The target is a volume per atom of 15.83 Å³ ± 0.01 Å³ for TiAl (P4/mmm). The required strain along [110] under uniaxial stress is found from PBEsol runs in the unnamed code. Calculations are available only at -1, 0, +1 and +2 %.

At 0 %, the result is 15.78 Å³. The current value is too low, and stretching a crystal usually gives it more volume. The search therefore moves to +1 %, with 15.83 Å³. This satisfies the tolerance, and the search is complete after two runs.